Rb2Se (antifluorite): steering its band gap with the pressure

We look for the pressure that gives Rb2Se (antifluorite) a band gap of 1.905 eV, within 0.009 eV, using PBEsol+D3+SOC calculations in GPAW 26.7.0. All geometries had first been relaxed with PBEsol, a different method from the one used here. The available runs cover 0, 0.5, 1 and 2 GPa and nothing in between.

At 0 GPa, the first calculation yields 1.732 eV. With the first run at an extreme setting already falling short, the search can move in one direction only. It continues with 1 GPa and obtains 1.827 eV. A straight line through the last two runs reaches the target at about 1.82 GPa. The nearest available setting is 2 GPa, which gives 1.904 eV. This lies close enough to the target to end the search.